We seek the biaxial strain in the (001) plane at which NaYAsBr (P4/mmm) has a density of 4.62 g/cm³, to within 0.01 g/cm³. The density is calculated with PBEsol using GPAW. Consider only -3, -2, -1 and 0 %, since runs at any other setting are not possible here.

We begin at 0 % and obtain 4.54 g/cm³.

The current result is too low. It is known that stretching a crystal usually lowers its density. The search therefore moves to -1 %, which gives 4.62 g/cm³.

The value 4.62 g/cm³ at -1 % satisfies the condition. The search ends after two runs.